A minimum direct gap of 4.275 eV, within 0.200 eV, is sought among 13 crystals of three elements. Candidates are calculated one after another with PBEsol in VASP. The calculations used structures relaxed beforehand with PBE.

The mean atomic mass is already available for each candidate. It is shown in the table.

```
candidate  structure  mean atomic mass (u)
Al5As2P3         R3m                  37.8
ZrHfO4         I-4m2                  55.6
GaInO3           R32                  46.5
Zr2TiO6        P-3m1                  36.3
In3I2Br        P-6m2                 113.0
Al2CS            R3m                  24.5
ZrSn3S8         R-3m                  58.7
HfSiO4         F-43m                  45.1
Si5GeC6         P3m1                  23.8
HfZnF6         Fm-3m                  44.7
PbAs2S4         Pnma                  69.3
ZrWO5           I4mm                  50.7
Zr3HfO8        I-42m                  48.3
```

In crystals of three elements, the mean atomic mass and the minimum direct gap mostly move in opposite directions, as earlier results show. Those with a higher mean atomic mass thus tend to have a smaller minimum direct gap. This guided the search. The first candidate is HfZnF6. Its minimum direct gap is 6.565 eV. This lies above the target. A higher mean atomic mass is needed. PbAs2S4 has 69.3 u and gives 0.889 eV. From the last two results, a linear estimate gives a mean atomic mass of about 54.6 u. The next candidate is ZrHfO4, with 55.6 u. It gives 4.202 eV. This crystal is the one sought. The search needed three runs in total.